## Finding the biaxial strain in the (010) plane that gives ZrO2 (P2_1/c) a chosen volume per atom

For ZrO2 (P2_1/c) we are looking for the biaxial strain in the (010) plane that gives a volume per atom of 11.56 Å³, with a tolerance of 0.01 Å³. The calculations use rigid-ion Morse in LAMMPS. Keep in mind that runs are possible only at -1.5, -1, -0.5 and 0 %, and at no other setting.

First we try -1 %. The result is 11.65 Å³.

Here the physics tells us where to go: stretching a crystal usually gives it more volume. Our value is too high, so we step to -1.5 % and get 11.57 Å³.

That falls within the tolerance, so we are done.